I looked for the share of Ga replaced by B at which AlGa3P4 (P-43m) has a volume per atom of 21.093 Å³, allowing 0.300 Å³ either way, using PBE in CP2K 2026.2. Please keep in mind that the runs are restricted to 0, 33.3, 66.7 and 100 %.

The calculation at 33.3 %, the first of the series, gave 18.359 Å³.

Since the value was too low and the direction was not yet known, I made a second run at 0 %, obtaining 20.950 Å³.

With this result the target is met within the tolerance, after two runs.